The workflow varies the biaxial strain in the (001) plane for Zn2SeS (P-4m2). It stops when the calculated volume per atom is within 0.02 Å³ of 21.49 Å³. All runs use Stillinger-Weber in LAMMPS 22 Jul 2025. Calculations are restricted to the settings 0, +0.75, +1.5 and +2.25 %.

The first run is at +0.75 %. It gives 21.63 Å³. The value so far is too high. Since stretching a crystal usually gives it more volume, the next setting is taken from the side this points to. That setting is 0 %. It gives 21.48 Å³. The result is close enough to the target. The search finishes after two runs.